For ZrTaNb4N6 (P3m1), we search for the pressure that gives a change in volume per atom of −4.5 % within 0.2 %. The runs use PBE in VASP. Calculations are available only at 5, 10, 15 and 20 GPa.

The first run, at 5 GPa, gives −1.6 %. The search began at an end of the available settings. That result exceeds the target. The next candidate is 15 GPa, on the only side left. It yields −4.4 %. The tolerance is met, and the search ends here.